The question is which of 9 crystals that contain antimony has a formation energy of -2.04 eV/atom, within 0.06 eV/atom. The formation energy is calculated with PBE+U in VASP 6.6.1, one candidate at a time.

Below is the mean atomic mass of each candidate, which is known in advance.

| candidate | structure | mean atomic mass (u) |
|---|---|---|
| TaVSb2O8 | P-1 | 50.28 |
| BaMn2Sb2O7 | C2 | 50.23 |
| Mn4Sn2Sb2O13 | P1 | 43.27 |
| SrCrSbO4 | Pnma | 46.48 |
| LiNiSbO4 | Imma | 35.91 |
| Cr2SbO6 | P4_2/mnm | 35.75 |
| Eu3Sb2As2 | Fdd2 | 121.32 |
| FeAg4SbO6 | C2/c | 58.76 |
| Gd4Rh7Sb6 | Im-3m | 122.35 |

Going by earlier results for crystals that contain antimony, those with a higher mean atomic mass mostly have a higher formation energy. This guides which one to try.

I began with SrCrSbO4 and got a formation energy of -2.26 eV/atom. That is too low, so a crystal with a higher mean atomic mass comes next: FeAg4SbO6, whose mean atomic mass is 58.76 u. It gives -1.08 eV/atom. From a linear estimate, the target should be near a mean atomic mass of 48.77 u. Among the remaining crystals, BaMn2Sb2O7 (50.23 u) is closest and gives -2.06 eV/atom. Close enough: this is the crystal that was wanted.